For Si5Ge (I-4m2), we look for the biaxial strain in the (001) plane that gives a minimum direct gap of 0.68 eV (within 0.01 eV). Calculations with PBE in VASP will tell us. We can only run the calculation at a fixed set of settings. These are -2.25, -1.5, -0.75 and 0 %.

Our starting point is -2.25 %. There the value is 0.71 eV.

The first run sat at the edge of the available settings. Its result was too high, so every remaining candidate lies on one side. We try -0.75 % and get 0.65 eV.

Fit a straight line to the last two points. The target falls at roughly -1.50 %. So we run at -1.5 %, the nearest setting. We get 0.68 eV.

This is close enough to the target of 0.68 eV. We stop here.